# Searching over the share of Nb replaced by V for a wanted density of states near the Fermi level of TaNbN (Cm)

For TaNbN (Cm), we want to find the share of Nb replaced by V at which the density of states near the Fermi level comes to 0.389 states/eV per atom, within 0.006 states/eV per atom. We answer this with calculations using MS2 in VASP. The atomic positions and cell shapes come from an earlier relaxation with r2SCAN. It helps to know from the start that runs are possible only at 0, 33.3, 66.7 and 100 % and at no setting in between.

Our first calculation is at 33.3 %, and the result is 0.442 states/eV per atom. We are too high so far. A single run does not show which way to go, so a second run at 0 % is needed. It gives 0.388 states/eV per atom. This is within the tolerance, so we stop. In total the search needed two runs. An interpolation between the runs places exactly 0.389 states/eV per atom at roughly 0.6 %.